At which pressure does the birefringence of HfO2 (P4_2/nmc) hit -0.0832, within 0.0010? We find out by running LDA calculations in the unnamed plane-wave code. Keep in mind that the calculations can only be done at 0, 2, 4 and 8 GPa.

First up is 0 GPa, giving -0.1036. Too low at the very first setting, which was already at the edge of the range. So the search can only continue on one side, and 2 GPa is the next stop. It returns -0.0991. From the last two runs, a linear estimate lands at about 9.1 GPa. The closest setting we can use is 8 GPa. Result: -0.0833. Good enough: it is inside the tolerance band around -0.0832, so no further runs are needed.

Here is the full list of runs described above, in order:

\begin{tabular}{lr}
\hline
pressure (GPa) & birefringence, extraordinary less ordinary index \\
\hline
0 & -0.1036 \\
2 & -0.0991 \\
8 & -0.0833 \\
\hline
\end{tabular}